## Al4InP5 (R3m): matching a target volume per atom through the strain along [0001] under uniaxial stress

Our goal was a volume per atom of 22.35 Å³, within 0.02 Å³, for Al4InP5 (R3m). The question was which strain along [0001] under uniaxial stress gave this, and we found out by calculation with GFN1-xTB in tblite. We restricted ourselves to -3, -2, -1 and 0 %, because no calculations could be carried out at any other setting.

The first run, at -3 %, gave 22.14 Å³. We were too low at this stage. Since stretching a crystal usually gives it more volume, we moved to -2 %, on the side that should correct this. That run gave 22.25 Å³. From the last two points, a straight line gave about -1.1 % for the target. The nearest available setting was -1 %. It gave 22.36 Å³. The value lay within the tolerance, and the search was complete after three runs.

The table below lists all the runs described above, in the order in which they were made.

```
strain (%),volume per atom (Å³)
-3,22.14
-2,22.25
-1,22.36
```